This section determines, by PBEsol calculations in GPAW 26.7.0, the biaxial strain in the (001) plane that brings the in-plane stress of ZrNbF6 (Fm-3m) to -10.5 GPa within 0.9 GPa. Calculations are available only at the following settings: -3, -1.5, +1.5 and +3 %.

The first run, at -1.5 %, gives -4.7 GPa.

The current result is too high, and more stretching needs more tensile stress. The search therefore moves to -3 %. Result: -10.3 GPa. The deviation from -10.5 GPa is within the tolerance. The search is complete after two runs.